Finding the thickness of a hydrogen-capped film with (11-20) faces that gives SiGe (wurtzite) the wanted minimum direct gap

Calculations with GPAW at the HSE06@PBE level are employed to determine the thickness of a hydrogen-capped film with (11-20) faces at which the minimum direct gap of SiGe (wurtzite) equals 3.2 eV within 0.1 eV. The geometries entering these calculations stem from an earlier relaxation with r2SCAN. It should be kept in mind that the available settings are limited to 3.9, 5.9, 7.8 and 9.8 Å.

A calculation at 3.9 Å provides the starting value of 4.1 eV. A value that is too high at the very end of the range leaves only the settings on one side to be tried, and the search accordingly moved to 7.8 Å, where the result was 2.8 eV.

Because the target falls between what was found at 3.9 Å and at 7.8 Å, the search continues at 5.9 Å, between the two, and obtains 3.3 eV. This lies within the tolerance, and the search ended there.